We look for the biaxial strain in the (001) plane that brings the density of LiCo3O6 (C2/m) to 4.68 g/cm³, allowing a deviation of 0.01 g/cm³. The runs are PBEsol calculations carried out in VASP 6.6.1. Calculations are available only at -2, -1, 0, +1 and +2 %, so the answer has to be chosen from among these settings.

The search opens with a run at 0 %, which gives 4.80 g/cm³. The result up to now is too high. It is known that stretching a crystal usually lowers its density, so the setting should be changed in that sense, and we therefore try +2 %, obtaining 4.68 g/cm³. With this result inside the tolerance, the search is finished.